Among 9 crystals that contain tin, we seek a formation energy of -0.43 eV/atom, allowing a deviation of 0.10 eV/atom. Calculations with SevenNet-0 in SevenNet proceed one candidate at a time.

Previous calculations provide the mean nearest-neighbour distance of all candidates, and the following table summarizes them.

```
candidate      structure  mean nearest-neighbour distance (Å)
MgSi2Ge2Sn3N8         P1                                 1.89
MnCu2SnS4          I-42m                                 2.35
CuAg2Sn             Pmm2                                 2.87
Ag2AuSn             P3m1                                 2.89
Li2CdSn          Heusler                                 2.92
SrCaZrSnO6         F-43m                                 2.23
Si4Ge3Sn            Pmm2                                 2.44
SnO2              P6_322                                 1.95
BaHfSnPbO6        P4/mmm                                 2.25
```

Within crystals that contain tin, a crystal with a larger mean nearest-neighbour distance mostly also has a higher formation energy, according to earlier results. The choice of the next candidate rests on this. The first candidate is CuAg2Sn, and its formation energy comes out as 0.02 eV/atom. This result is too high, so we turn to a crystal with a smaller mean nearest-neighbour distance: MnCu2SnS4, whose mean nearest-neighbour distance is 2.35 Å. It gives -0.43 eV/atom. The crystal therefore satisfies the condition, and the search stops here.